At which pressure does the density of AlBN2 (Pmm2) reach 2.487 g/cm³, within 0.010 g/cm³? To answer this, we ran PET-OMat-S+D3(BJ) calculations in UPET. We only have calculations at 0, 1, 2 and 4 GPa, so those are the settings to choose from.

Starting at 0 GPa, we get 2.320 g/cm³. So far the result is too low. We know that pressure raises the density, so the search moves to 2 GPa. That run gives 2.485 g/cm³. That result is within the tolerance, which ends the search.